# How the biaxial strain in the (110) plane controls the in-plane stress of GaInTe2 (I4/mcm)

We want the biaxial strain in the (110) plane at which GaInTe2 (I4/mcm) has an in-plane stress of -0.7 GPa, give or take 0.1 GPa. To find it we run HISS calculations with the unnamed plane-wave code. Now, runs can be done at -2, -1, +1 and +2 %, but not at any other setting.

First we try +2 %. That gives 1.1 GPa.

The value so far is too high, and since more stretching needs more tensile stress, the next setting to try is +1 %, which gives 0.6 GPa.

Drawing a straight line through the last two points puts the target near -1.6 %, so we go to -2 %, the closest available setting, and get -1.3 GPa.

The linear estimate from the last two runs is about -1.1 %. We take -1 %, as close as we can get, which gives -0.6 GPa.

That is within the tolerance of the target, so the search stops here.